## Searching crystals of four elements for a crystal with the longitudinal speed of sound I need

The search covers 12 crystals of four elements, looking for a longitudinal speed of sound of 3.231 km/s within 0.200 km/s, and each candidate is calculated individually with PBEsol in the unnamed code.

Earlier calculations already give the mean nearest-neighbour distance for every candidate, as listed here:

| candidate | mean nearest-neighbour distance (Å) |
|---|---|
| TiTaNbRu3 (P4mm) | 2.65 |
| Al2CuAsS2 (I-4m2) | 2.31 |
| ZnCd5SeS5 (P31m) | 2.45 |
| TiNb2CN2 (I4/mmm) | 2.12 |
| Sc2GaInO6 (R3) | 2.02 |
| Cd5TeSeS3 (R3m) | 2.57 |
| MgCd5Te4Se2 (P3m1) | 2.72 |
| Cs2PtI2Cl2 (Cmmm) | 2.73 |
| Ti2Pt2SiGe (P-4m2) | 2.54 |
| CsK3Tl4O4 (P1) | 2.46 |
| Ta2NbSiC4 (P3m1) | 2.00 |
| Zr2TaNbN4 (P-6m2) | 2.21 |

Since earlier results for crystals of four elements show that a larger mean nearest-neighbour distance mostly comes with a lower longitudinal speed of sound, that relation is used to decide which candidate to try. Sc2GaInO6 was calculated first and gives a longitudinal speed of sound of 7.281 km/s. That is too high, so the next candidate should have a mean nearest-neighbour distance that is larger: Ti2Pt2SiGe, with 2.54 Å. It gives 5.261 km/s. As the result lies above the target, the search continues with Cs2PtI2Cl2, where the mean nearest-neighbour distance is larger at 2.73 Å, and obtains 1.895 km/s. Following a linear estimate based on the last two results, a mean nearest-neighbour distance near 2.65 Å should hit the target. Among the candidates left, TiTaNbRu3 (2.65 Å) is nearest and gives 5.656 km/s. Drawing a straight line through the two most recent results suggests a mean nearest-neighbour distance near 2.70 Å, so the next candidate is MgCd5Te4Se2, with 2.72 Å, which yields 3.341 km/s. That matches the target of 3.231 km/s, and the search ends after five runs.